### A target bulk modulus among crystals that contain hafnium

Which of 10 crystals that contain hafnium has a bulk modulus of 28.7 GPa, within 6.0 GPa, is settled here by calculating the candidates one after another with PET-OMat-S in UPET.

Listed in the following table is the formation energy of each candidate, as obtained in earlier calculations.

| candidate | formation energy (eV/atom) |
|---|---|
| HfV5N6 (P-6m2) | -1.135 |
| ZrHfC2 (P4/mmm) | -0.958 |
| HfGe2N4 (Cc) | -0.535 |
| Zr3HfAl4N8 (P-3m1) | -1.199 |
| HfWTe8 (P422) | -0.243 |
| Zr2HfTi2N5 (Immm) | -1.765 |
| Zr2HfVN4 (Pmm2) | -1.580 |
| ZrHfMo2N4 (Cm) | -1.041 |
| Hf3Co4Ni2Si6 (C2/m) | -0.743 |
| Hf2Pd (I4/mmm) | -0.526 |

As earlier results for crystals that contain hafnium show, those with a higher formation energy tend to have a lower bulk modulus, which serves as a guide in choosing candidates.

First, Hf2Pd is calculated, giving a bulk modulus of 130.4 GPa. With the value too high, HfWTe8 follows, having a higher formation energy of -0.243 eV/atom. It gives 26.6 GPa. This crystal is therefore the one that was sought.